# Setting the mean nearest-neighbour distance of KScRu2O6 (P4/mmm) by pressure

The target is a mean nearest-neighbour distance of 2.050 Å for KScRu2O6 (P4/mmm), within 0.002 Å. To find the pressure that gives it, runs with r2SCAN in VASP were made. Calculations can only be run at 0, 3, 6 and 12 GPa.

The search begins at 0 GPa, which gives 2.069 Å. It is known that pressure usually brings the atoms closer together. As the current value is too high, the next setting is 6 GPa, and it gives 2.049 Å. The target of 2.050 Å is met within the tolerance, and no further runs are needed.